For HfW2GeO10 (Pmm2), I searched for the biaxial strain in the (001) plane that gives a density of 7.368 g/cm³ within 0.020 g/cm³, using PBEsol in VASP. The setting can only take the values -3, -2, -1 and 0 %.

The initial calculation at -3 % gives 7.702 g/cm³. The last value is too high, and stretching a crystal usually lowers its density. The next setting is therefore -1 %, with a result of 7.480 g/cm³. A straight-line estimate through the last two runs gives about 0.0 %. Running the nearest setting, 0 %, yields 7.371 g/cm³. The target was 7.368 g/cm³, and this result is within the tolerance, which ends the search.

The table below lists every run from this procedure in the order it was carried out.

```
strain (%)	density (g/cm³)
-3	7.702
-1	7.480
0	7.371
```